ZrHfO4 (P-4m2): finding the strain along [001] under uniaxial stress that gives a chosen mean nearest-neighbour distance

We seek the strain along [001] under uniaxial stress at which the mean nearest-neighbour distance of ZrHfO4 (P-4m2) comes to 2.0735 Å, within 0.0005 Å. Each run is a calculation with SevenNet-0 in SevenNet. Only the settings 0, +0.8, +1.6 and +2.4 % can be computed.

A first calculation at +0.8 % gives 2.0767 Å. The value exceeds the target. To learn the direction, we try 0 %, which gives 2.0801 Å. The last two runs define a straight line. It meets the target at roughly +1.55 %, so the next run is at +1.6 %. The value is 2.0734 Å. The tolerance is satisfied. The search therefore ends.